This search looks for the biaxial strain in the (001) plane that brings the mean nearest-neighbour distance of Ba2ZrTiO6 (Pmm2) to 2.164 Å, with a tolerance of 0.001 Å, using PBE calculations run in GPAW 26.7.0. The available settings for this search are 0, +1, +2 and +3 %, so the answer has to be taken from these alone.

We begin at 0 %, which yields 2.156 Å.

With the value too low, the choice of the next setting follows from the fact that stretching a crystal usually moves its atoms apart. Accordingly, +1 % is tried next, and it yields 2.164 Å.

Since this matches the target of 2.164 Å within the tolerance, no further runs are needed.